## Selecting a crystal by density of states near the Fermi level among crystals of space group R-3m that contain germanium

Which of 8 crystals of space group R-3m that contain germanium has a density of states near the Fermi level of 0.332 states/eV per atom, within 0.040 states/eV per atom? The density of states near the Fermi level is calculated with LDA in VASP, one candidate at a time.

For every candidate, the mean atomic mass is known in advance:

```
candidate   mean atomic mass (u)
CdGeN2                     53.26
CoNiSi2Ge2                 53.18
GeSn                       95.67
CoNiGe4                    68.02
Ru6GeSn                    99.72
Ru6SiGe                    88.39
Ru6GeAs                    94.25
GeP                        51.80
```

Earlier results for crystals of space group R-3m that contain germanium show that those with a higher mean atomic mass mostly have a higher density of states near the Fermi level, and this guides the choice.

The search begins with Ru6GeSn, which gives 1.448 states/eV per atom.

Too high. Next comes CdGeN2, whose mean atomic mass is lower at 53.26 u, and it gives 0.177 states/eV per atom.

CoNiGe4 follows, as its mean atomic mass of 68.02 u is higher and the last result was too low. The result is 0.330 states/eV per atom.

That value lies within the tolerance, and the search among crystals ends here after three runs.